## A prescribed lattice parameter b for WMoS4 (Pmma) and the pressure required to reach it

The aim is to find the pressure that brings the lattice parameter b of WMoS4 (Pmma) to 3.136 Å, within 0.002 Å. This is done by a sequence of calculations with PBE+D3(BJ) in the unnamed plane-wave code. The settings open to calculation are restricted to 0, 1, 2, 3 and 4 GPa.

A value of 3.152 Å results from the first run, at 0 GPa. The value obtained so far is too high. Since pressure usually shortens the lattice parameters, the next run is made at 2 GPa, which gives 3.135 Å. This value lies within the tolerance of the target, so the search is concluded after two runs. Interpolated between the runs, the setting for exactly 3.136 Å is about 1.88 GPa.